# A chosen energy above the bulk sought among sheets that contain nitrogen

For 9 sheets that contain nitrogen, the aim was to find one with an energy above the bulk of 0.324 J/m², within 0.010 J/m². The energy above the bulk was obtained one candidate at a time, with r2SCAN+D3(BJ) in VASP. From earlier calculations, the following values of mean nearest-neighbour distance are available for the candidates:

```
candidate             form  mean nearest-neighbour distance (Å)
ZrNCl         single layer                                2.338
FeSn2C6N6     single layer                                1.347
B2AsN             2 layers                                1.589
ZrHf2TiBr4N4      2 layers                                2.269
ZrIN              2 layers                                2.419
W2N3          single layer                                2.052
AgNO2             2 layers                                1.469
ZrBrN             2 layers                                2.347
B4PN3             3 layers                                1.509
```

Among sheets that contain nitrogen, earlier results indicate that the energy above the bulk is mostly lower where the mean nearest-neighbour distance is larger. This served as a guide in the search.

A value of 0.289 J/m² was obtained for B2AsN, the first candidate.

To bring the result up, AgNO2 was taken next, as its mean nearest-neighbour distance of 1.469 Å is smaller. It gave 0.560 J/m².

By a linear estimate through the last two results, the target lies at a mean nearest-neighbour distance of about 1.574 Å. Among the remaining candidates, B4PN3 is closest, at 1.509 Å, and gave 0.317 J/m².

This crystal is therefore the one that was looked for, and the search was ended there.